For ZnS (P6_3mc), the biaxial strain in the (0001) plane giving a minimum direct gap of 1.85 eV within 0.03 eV is located by calculations with PBEsol in GPAW. Runs can be performed at 0, +1.5, +3 and +4.5 %, and at no other setting.

A first calculation at +3 % gives 1.76 eV. The result falls short of the target. To establish the direction, a second run is made at +4.5 %. It gives 1.60 eV.

The linear estimate from the last two runs is about +2.2 %. The run is made at +1.5 %, the nearest available setting, and gives 1.93 eV. Neither +1.5 % nor +3 % gives a result within the tolerance of the target value, although the target of 1.85 eV lies between their results and no setting lies between them. The best available result is 1.93 eV, at +1.5 %. By linear interpolation, the target would be reached near +2.2 %.